We want the biaxial strain in the (001) plane that brings the density of Al3Ga3SbAs5 (Cm) to 4.510 g/cm³, give or take 0.009 g/cm³. Calculations with GFN1-xTB, run in tblite, are used to find it. Worth bearing in mind that runs are limited to -1, 0, +1 and +2 %.

First run at 0 %: 4.624 g/cm³. Current result too high. Physically, stretching a crystal usually lowers its density. That points towards +1 %, which returns 4.565 g/cm³.

Drawing a straight line through the last two points puts the target near +1.9 %. We run the nearest available setting, +2 %, and get 4.507 g/cm³. This is within tolerance, so the answer is +2 %, giving 4.507 g/cm³ against a target of 4.510 g/cm³. In all, three runs were needed.